Screening crystals that contain gallium for a given formation energy

The aim is to find, among 12 crystals that contain gallium, one with a formation energy of −1.7869 eV/atom (tolerance 0.0700 eV/atom). Each candidate is calculated in turn with PBEsol in VASP.

The volume per atom of each candidate is known from earlier calculations and listed below.

```
candidate          volume per atom (Å³)
Al3Ga2InN6 (P1)                   11.52
MnGaCo2 (Heusler)                 11.17
ScGaIn6O12 (R3)                   12.24
Al2Ga2SbAsP2 (C2)                 22.82
GaCdCu (Pmmm)                     17.76
Ga2GeS4 (I-4m2)                   18.28
Ga2SbAs2P (Imm2)                  25.14
Ga4SbP3 (P6_3mc)                  21.95
GaBSO2 (Ima2)                     13.35
ScGaIn2Sb4 (P3m1)                 33.28
Ga3InSb3As (P3m1)                 28.54
AlGa2InSb4 (P3m1)                 30.27
```

Earlier results for crystals that contain gallium show that those with a larger volume per atom mostly have a higher formation energy, which guides the choice.

Starting with ScGaIn6O12, the formation energy comes out as −1.9248 eV/atom. Since the value is too low, we pick GaCdCu with its larger volume per atom (17.76 Å³) and obtain 0.0216 eV/atom. From a straight line through the last two points, the volume per atom should be near 12.63 Å³. We choose GaBSO2, with 13.35 Å³, and obtain −1.5725 eV/atom. No untried candidate has a volume per atom between 12.24 Å³ and 13.35 Å³, the range indicated by the results and the search rule. The search therefore ends after three runs without a match, with ScGaIn6O12 closest at −1.9248 eV/atom.